The question was which of 11 crystals of space group P-6m2 that contain sulfur had a band gap of 1.38 eV, within 0.08 eV. The band gap was calculated with HSE06 in VASP, one candidate at a time. Relaxation of the crystal structures had been carried out earlier, with PBE+D3(BJ). Before the search, the mean atomic mass of every candidate was available. These values are listed in the table that follows.

\begin{tabular}{lr}
\hline
candidate & mean atomic mass (u) \\
\hline
PtTeS & 118 \\
WMoS4 & 68 \\
TaSeS & 97 \\
Ga2TeS & 75 \\
HfWTe2S2 & 114 \\
Al4SeS3 & 35 \\
InS & 73 \\
ZnCuS2 & 48 \\
GaInS2 & 62 \\
W2TeS3 & 99 \\
WMoTe2S2 & 100 \\
\hline
\end{tabular}

In choosing among the candidates, use was made of earlier results for crystals of space group P-6m2 that contain sulfur: those with a higher mean atomic mass had mostly shown a smaller band gap. A first calculation, for GaInS2, gave a band gap of 1.95 eV. As the value was above the target, Ga2TeS was calculated next, having a higher mean atomic mass, 75 u. It gave 0.68 eV. A linear estimate from the last two results placed the target near a mean atomic mass of 68 u. The closest remaining candidate was WMoS4, with 68 u, which gave 1.36 eV. This crystal matched the target, and the search was complete after three runs.